The aim is to find the pressure at which the density of CoPd (R-3m) reaches 10.822 g/cm³, within 0.010 g/cm³. This is determined by calculations with PBEsol in Quantum ESPRESSO. Only the settings 0, 1.5, 3, 4.5 and 6 GPa can be used for the runs.

The first setting tested was 0 GPa, giving 10.719 g/cm³. Because pressure raises the density, a result that is too low indicates on which side the next setting lies. 3 GPa was therefore run, giving 10.864 g/cm³.

A linear estimate from the last two results places the target near 2.1 GPa. The closest available setting is 1.5 GPa, which gave 10.793 g/cm³. No setting meets the target. The target of 10.822 g/cm³ lies between the results for the neighbouring settings 1.5 GPa and 3 GPa, but neither is within the tolerance. The closest result, 10.793 g/cm³, was obtained with 1.5 GPa. Linear interpolation between the two results reaches the target at about 2.1 GPa.